The question is which of 10 crystals that contain boron has a maximum zone-centre phonon frequency without LO shift of 790.5 cm⁻¹, within 20.0 cm⁻¹. The maximum zone-centre phonon frequency without LO shift is calculated for one candidate at a time with LAK in VASP 6.6.1. The following table gives, for each candidate, the mean nearest-neighbour distance taken from earlier calculations.

| candidate | mean nearest-neighbour distance (Å) |
|---|---|
| BP (wurtzite) | 1.9665 |
| BaB6 (Pm-3m) | 1.9745 |
| LaB6 (Pm-3m) | 1.8693 |
| B2SbP (R3m) | 2.0471 |
| B2SbAs (P-4m2) | 2.1723 |
| BAs (wurtzite) | 2.0858 |
| GaBP2 (P-4m2) | 2.1328 |
| TaB2 (P6/mmm) | 2.0108 |
| BN (wurtzite) | 1.5677 |
| BAs (zinc blende) | 2.0913 |

For crystals that contain boron, the maximum zone-centre phonon frequency without LO shift is mostly lower where the mean nearest-neighbour distance is larger, according to earlier results. This relation informs the selection.

The first crystal taken up is B2SbP, and its maximum zone-centre phonon frequency without LO shift is found to be 765.8 cm⁻¹. Because the result lies below the target, the choice falls on a crystal with a smaller mean nearest-neighbour distance, namely TaB2 (2.0108 Å). The calculated value is 797.2 cm⁻¹. This lies within the tolerance, and the crystal is accordingly the one being looked for.